Which of 13 crystals that contain selenium has a band gap of 1.52 eV, within 0.08 eV? We calculated the band gap for one candidate at a time with HSE03 in VASP 6.6.1. Relaxation of the structures had been done with PBEsol ahead of these runs.

For all candidates the mean atomic mass is already available:

| candidate | mean atomic mass (u) |
|---|---|
| Y2SeO2 (P-3m1) | 58 |
| PdPtTeSeS2 (P1) | 95 |
| CsCuSe2 (Cmcm) | 89 |
| Zn7CdTe4Se2S2 (Pm) | 81 |
| ZnCd2Se3 (P3m1) | 88 |
| MgH2SeO5 (C2/c) | 21 |
| CaZnSe2 (P3m1) | 66 |
| Zr3TiSe8 (Pmm2) | 79 |
| TaCu3Te2Se2 (Cmm2) | 98 |
| Na3SbSe4 (I-43m) | 63 |
| ZnCdSe2 (R3m) | 84 |
| Zn4HgTe2Se3 (R3m) | 95 |
| MnCdSe2 (P3m1) | 81 |

For crystals that contain selenium, earlier results show that a higher mean atomic mass mostly goes with a smaller band gap. The choice of candidate follows this.

The first candidate is MgH2SeO5, with a band gap of 5.42 eV.

The value is too high, so the next candidate, ZnCdSe2, has a higher mean atomic mass (84 u). It yields 1.59 eV.

That identifies the crystal sought, and no further candidates are needed.